Which of 14 crystals of space group P-6 that contain nitrogen reaches a mean nearest-neighbour distance of 2.086 Å, within 0.009 Å? We answer by computing candidates in turn with SevenNet-0 in SevenNet.

Each candidate is listed with its known mean atomic mass.

| candidate | mean atomic mass (u) |
|---|---|
| NbV2N3 | 39.47 |
| TiTa2Nb2MoN6 | 64.63 |
| TiTaN2 | 64.21 |
| Hf3TaW2N6 | 97.35 |
| Ta2NbN3 | 82.80 |
| HfTaVN3 | 75.40 |
| TaNbVN3 | 61.14 |
| Ge3Sn3N8 | 49.01 |
| Ta2Nb2VMoN6 | 64.89 |
| HfTaN2 | 96.86 |
| TaVN2 | 64.98 |
| Si3Ge3N8 | 29.59 |
| TaWN2 | 98.20 |
| Hf3Ta2WN6 | 97.10 |

Among crystals of space group P-6 that contain nitrogen, those with a higher mean atomic mass mostly have a larger mean nearest-neighbour distance, according to earlier results. The search uses this trend.

1. The search begins with Hf3Ta2WN6. Its mean nearest-neighbour distance is 2.146 Å.
2. The value lies above the target, so we move to a lower mean atomic mass. Ta2NbN3 has 82.80 u and gives 2.093 Å.

It matches 2.086 Å within the tolerance. The search ends after two runs.